# Finding the pressure that gives Cu (fcc) its wanted Fermi velocity

The task: find the pressure that gives Cu (fcc) a Fermi velocity of 11.202 ×10⁵ m/s, within 0.010 ×10⁵ m/s. We use PBEsol in PySCF 2.15.1. Only the settings 0, 4, 8 and 16 GPa are available for a run, and the search stays within them.

Starting at 0 GPa, we find 11.124 ×10⁵ m/s. The search starts at the end of the available range, but the value there is too low. As a result, every remaining candidate lies on one side, and 4 GPa comes next. It yields 11.204 ×10⁵ m/s. The search ends here, since the result matches 11.202 ×10⁵ m/s within the tolerance.